For SbAs3 (Pm), I searched for the strain along [001] under uniaxial stress that gives a volume per atom of 22.73 Å³ within 0.03 Å³, using calculations with PBEsol+D3(BJ) in SIESTA 5.4.2. Only -1.6, -0.8, 0, +0.8 and +1.6 % could be used as settings in my runs.

The first calculation was at 0 %, and the result was 22.55 Å³. Because stretching a crystal usually gives it more volume, and my value was too low, I tried +0.8 % next and obtained 22.72 Å³. Since this lies within the tolerance, I took it as the final result and stopped.